### Finding the biaxial strain in the (100) plane that gives Zr2HfTiSi4 (Pm) a chosen volume per atom

For Zr2HfTiSi4 (Pm), we look for the biaxial strain in the (100) plane that gives a volume per atom of 16.981 Å³, to within 0.040 Å³. Each run is a PBEsol calculation in VASP 6.6.1. Only the settings 0, +0.8, +1.6 and +2.4 % are open to calculation, and no values in between can be tried.

Starting at 0 %, we find 16.498 Å³. So far the value is too low. Physics gives a clear hint here: stretching a crystal usually gives it more volume. Following that hint, we move to +0.8 % and obtain 16.695 Å³. By a straight-line estimate from the two latest runs, we need about +1.96 %. The closest setting is +1.6 %, which gives 16.892 Å³. Right direction, not far enough. At +2.4 %, one step further, the result is 17.089 Å³. Between +1.6 % and +2.4 % the result passes 16.981 Å³, but there is no setting in between to try, and neither end lies close enough. We report +1.6 % as the closest, with 16.892 Å³. A linear estimate places the target near +1.96 %.